We search for the thickness of a film with (100) faces at which the net spin moment per atom of FeCo (C2/m) equals 2.339 μB within 0.005 μB, using PBE in GPAW 26.7.0. Runs can only be done at 4.2, 8.5, 12.7 and 16.9 Å. Nothing in between is available.

Starting at 16.9 Å, the calculation returns 2.238 μB. Run 1 was at an end of the available range. The value was too low. The search continues on the one remaining side. Setting 8.5 Å gives 2.286 μB.

The last step went the right way but not far enough, so the next run is at 4.2 Å. It gives 2.338 μB. This meets the tolerance, which ends the search after three runs.